# Finding the biaxial strain in the (0001) plane at which HfNb4C2N3 (R3m) reaches a target in-plane stress

At which biaxial strain in the (0001) plane does the in-plane stress of HfNb4C2N3 (R3m) reach 6.173 GPa, within 0.600 GPa? Calculations with PET-OMat-S in UPET 0.3.1 are used to find it. Only the settings -1.6, -0.8, +0.8 and +1.6 % are available for runs.

Run 1, at -1.6 %: -5.716 GPa. The search moves to +0.8 %, because the value is too low and more stretching needs more tensile stress. At +0.8 % the result is 2.856 GPa. The last two results, joined by a straight line, reach the target at about +1.73 %. At +1.6 %, the nearest available setting, the result is 5.954 GPa. That meets the target of 6.173 GPa. Search complete.